### Adjusting biaxial strain in the (001) plane to reach a target density in NaSbS2 (C2/m)

This entry records a search for the biaxial strain in the (001) plane at which NaSbS2 (C2/m) has a density of 3.802 g/cm³, to within 0.010 g/cm³. All runs use PBEsol in VASP. It should be recorded that runs were possible at -1.5, 0, +1.5 and +3 % and at no other settings.

At 0 %, the result was 3.880 g/cm³. It is known that stretching a crystal usually lowers its density. As the present value is too high, the search moved to +3 %, which gave 3.718 g/cm³. According to a linear estimate based on the last two runs, the target lies at about +1.4 %. The nearest possible setting is +1.5 %, and it gave 3.801 g/cm³. The result agrees with the target of 3.802 g/cm³ within the tolerance, so no further runs are needed. The search took three runs.